Tuning the volume per atom of GaInSbP (P3m1) by biaxial strain in the (0001) plane

The volume per atom of GaInSbP (P3m1) is to reach 25.263 Å³, within 0.100 Å³, by a suitable choice of biaxial strain in the (0001) plane. Calculations with LDA in CP2K find it. The available settings are limited to -2.4, -1.2, 0, +1.2 and +2.4 %.

We begin at 0 % and obtain 26.279 Å³. Because stretching a crystal usually gives it more volume, a result that is too high calls for −2.4 % next. It gives 25.318 Å³. Close enough to 25.263 Å³, within the tolerance. Done.